Finding the biaxial strain in the (111) plane that gives AlAs (zinc blende) a chosen volume per atom

The aim is to find the biaxial strain in the (111) plane for which AlAs (zinc blende) has a volume per atom of 23.33 Å³, with a tolerance of 0.07 Å³. Each run is a calculation with PBEsol in GPAW. Calculations are available only at the following settings: -2, -1, 0, +1 and +2 %.

Starting at 0 %, we obtain 22.96 Å³. We know that stretching a crystal usually gives it more volume. With the value too low, the next run uses +2 % and gives 23.64 Å³.

A straight line through the two latest points meets the target at roughly +1.1 %, so the next run is at the nearest available setting, +1 %. It yields 23.30 Å³. Since this is within the tolerance, the search is complete.

The table below lists every run described above, in the order in which it was made.

```
strain (%)  volume per atom (Å³)
0                          22.96
2                          23.64
1                          23.30
```